Target for this search: a lattice parameter c of 12.7728 Å for SrCuPbO3 (Imm2), within 0.0100 Å, set by choosing the pressure. The runs are done with PBE+D3 in CP2K 2026.2. For now, the runs are limited to the settings 0, 2.5, 5 and 10 GPa.

Starting at 0 GPa, the calculation gives 12.8446 Å.

Our value at this stage is too high, and pressure usually shortens the lattice parameters. The next setting is therefore 2.5 GPa, with a result of 12.7691 Å. That is close enough to 12.7728 Å, and the search stops after two runs.